I looked for the biaxial strain in the (001) plane that brings the density of YScTa2O8 (C2) to 7.140 g/cm³, within 0.007 g/cm³, using MACE-MPA-0 in MACE 0.3.16 and trying one setting after another. The settings open to us are 0, +0.5, +1 and +1.5 %, and no other values can be run.

I started at 0 % and got 7.191 g/cm³. The value so far was too high, and since stretching a crystal usually lowers its density, the next setting had to lie on the side that corrects this. I chose +0.5 %, which gave 7.154 g/cm³. Since the last step helped but did not go far enough, I pushed on to +1 %, where the result was 7.117 g/cm³. The search ended without a match. The target of 7.140 g/cm³ lies between the results for the neighbouring settings +0.5 % and +1 %, but neither comes within the tolerance. +0.5 % is the closer one, giving 7.154 g/cm³. Interpolating linearly between the two, the target would be reached at about +0.69 %.